For CaHfTe3 (Pnma), we vary the share of Hf replaced by Zr until the lattice parameter b matches 10.759 Å within 0.002 Å. All runs use PET-MAD-S 1.6 in UPET 0.3.1. The available settings are limited to 0, 25, 50, 75 and 100 %.

A first run at 100 % gives a value of 10.783 Å. Because the first run already sits at the end of the available range and its result is too high, the search continues on the one remaining side with 50 %, which yields 10.767 Å. A linear estimate from the last two runs places the target near 25 %. We run the closest available setting, 25 %, and obtain 10.759 Å. At 25 %, the value of 10.759 Å lies within the tolerance, so the search stops here after three runs.